Using PBEsol in Quantum ESPRESSO, we look for the biaxial strain in the (001) plane at which the volume per atom of HfGe3O8 (Cmmm) equals 9.745 Å³ to within 0.020 Å³. We can run the calculation at -3.6, -2.4, -1.2 and 0 %, and at no other setting.

At 0 %, the first calculation gives 10.214 Å³. The result so far is too high, and stretching a crystal usually gives it more volume. On that basis the search continues with −2.4 %, which returns 9.899 Å³. A linear estimate from the last two runs puts the target near −3.6 %. We run at −3.6 %, the closest setting available, and get 9.752 Å³. The result lies within the tolerance, which completes the search after three runs.